The question is which thickness of a film with (110) faces gives AlN (zinc blende) an electron affinity of 2.93 eV, allowing a deviation of 0.01 eV. I answer it with GPAW 26.7.0, at the HSE06@PBE level. Before these calculations I relaxed the crystal structures with a different method, PBEsol. Calculations can be done at 6.2, 7.7, 9.3 and 10.8 Å and at no other settings.

Beginning with 7.7 Å, I get 2.82 eV.

Too low. To find the direction I need a second point, and at 9.3 Å I obtain 2.72 eV.

The direction was wrong. At 6.2 Å, on the opposite side, the result is 2.93 eV.

The result 2.93 eV at 6.2 Å lies close enough to 2.93 eV, and I stop here, having made three runs.

All runs mentioned above appear in the following table in the order of their making.

```
thickness (Å)  electron affinity (eV)
7.7                              2.82
9.3                              2.72
6.2                              2.93
```